I went looking among 9 crystals of space group R-3 that contain fluorine for one with a band gap of 6.1 eV (tolerance 0.3 eV), running the unnamed code with PBEsol on one candidate after another.

The table below lists the volume per atom of each candidate, which I took from earlier calculations.

| candidate | volume per atom (Å³) |
|---|---|
| MnNiF6 | 11.53 |
| MgHfF6 | 15.80 |
| TiMnF6 | 14.53 |
| ZnSnF6 | 13.71 |
| CoPtF6 | 12.35 |
| MgTiF6 | 14.26 |
| ScInF6 | 16.19 |
| MnFeF6 | 13.69 |
| MgZrF6 | 15.92 |

From what we already know about crystals of space group R-3 that contain fluorine, a larger band gap usually comes with a larger volume per atom. That guided the next pick. I started with TiMnF6, whose band gap came out at 1.2 eV. Too low. Next I took ScInF6, whose volume per atom is larger (16.19 Å³), and got 6.0 eV. That makes this the crystal I was after, matching 6.1 eV closely enough.